The strain along [100] under uniaxial stress at which Fe2CoNi (P4/mmm) reaches a target density of states at the Fermi level

We ask at which strain along [100] under uniaxial stress the density of states at the Fermi level of Fe2CoNi (P4/mmm) reaches 1.160 states/eV per atom, within 0.005 states/eV per atom. We answer this with PBEsol calculations in the unnamed plane-wave code. Calculations are available only at -2.25, -1.5, -0.75 and 0 %.

The initial setting is −2.25 %. It yields 1.186 states/eV per atom.

The opening run, at an extreme setting, returns too high a value. This leaves settings on one side only. With −0.75 %, the result is 1.117 states/eV per atom.

We draw a straight line through the last two results. It reaches the target at about −1.68 %. At −1.5 %, the nearest option, we obtain 1.162 states/eV per atom.

This is within the tolerance, so no further run is needed.